Our question is which of 15 films with (110) faces has an electron affinity equal to 3.2 eV, within a tolerance of 0.1 eV. We answer it by calculating one candidate at a time, with PBE in Quantum ESPRESSO. It should be mentioned that the crystal structures were taken from an earlier relaxation with PBEsol. We start from earlier calculations, which provide the band gap of each candidate. The following table summarizes them.

```
candidate       crystal structure                     film  band gap (eV)
BaO(110)                rock salt                   11.7 Å          1.549
Al3P2N(110)                     –   12 Å, N at the surface          0.594
BaTe(110)               rock salt                   19.7 Å          1.248
Al3Sb2P(110)                    –   13 Å, P at the surface          0.564
PbSnS2(110)                P4/mmm                    8.7 Å          0.224
Si4AsN3O2(110)                  –   9 Å, As at the surface          0.880
GaAlN2(110)                P4/mmm                    4.1 Å          1.137
CdO(110)              zinc blende                    7.2 Å          0.621
In2BN3(110)                     –   11 Å, B at the surface          0.148
Si2Ge(110)                   C2/m         11.1 Å, H-capped          1.214
InTe(110)                    C2/m                    8.3 Å          0.431
MgF2(110)                  rutile                   16.4 Å          5.984
InN(110)                        –  11 Å, In at the surface          0.430
Pb5Te2Se3(110)               C2/m                    8.3 Å          0.939
AlAs(110)                       –  14 Å, As at the surface          0.815
```

Within films with (110) faces, earlier results show that the electron affinity is mostly smaller when the band gap is larger. This observation guides the choice that follows. Our starting candidate is InTe(110), whose electron affinity is found to be 4.7 eV. The result lies above the target. We therefore turn to BaO(110), which has a larger band gap of 1.549 eV, and obtain 1.1 eV. The last two results define a straight line, which reaches the target at a band gap of approximately 0.897 eV. The remaining candidate nearest to this is Si4AsN3O2(110), with 0.880 eV, and it gives 4.6 eV. Assuming a straight line through the two most recent points, the target should correspond to a band gap of about 1.148 eV. We therefore calculate GaAlN2(110), whose band gap of 1.137 eV is closest, and obtain 3.2 eV. This is the crystal we were looking for, and the search ends here after four runs.